Finding the strain along [111] under uniaxial stress at which BeSe (zinc blende) reaches a target density

Using GFN1-xTB in tblite, we look for the strain along [111] under uniaxial stress that brings the density of BeSe (zinc blende) to 4.41 g/cm³, within 0.01 g/cm³. What we have to work with is a fixed set of settings, namely -3.6, -2.4, -1.2 and 0 %.

Our opening run at 0 % yields 4.29 g/cm³. What we have so far is too low. Physics helps here: stretching a crystal usually lowers its density. Following that, the next setting is −2.4 %, and it gives 4.37 g/cm³. Following a straight line through the last two results lands us near −3.6 %. Running at the closest setting, −3.6 %, we get 4.41 g/cm³. So we have hit the target of 4.41 g/cm³ within the tolerance, and it took three runs in total.